The objective is a density of 9.51 g/cm³ for HfTiMo2CN3 (P3m1), to within 0.01 g/cm³, by adjusting the strain along [1-100] under uniaxial stress. Each run is a PET-OMAD-S calculation in UPET. Only the following settings can be evaluated: 0, +1.2, +2.4 and +3.6 %.

A first calculation at +1.2 % yields 9.45 g/cm³.

With the result too low, the next setting is chosen on the side indicated by physics: stretching a crystal usually lowers its density. The run at 0 % returns 9.51 g/cm³.

This satisfies the tolerance, and the search is concluded.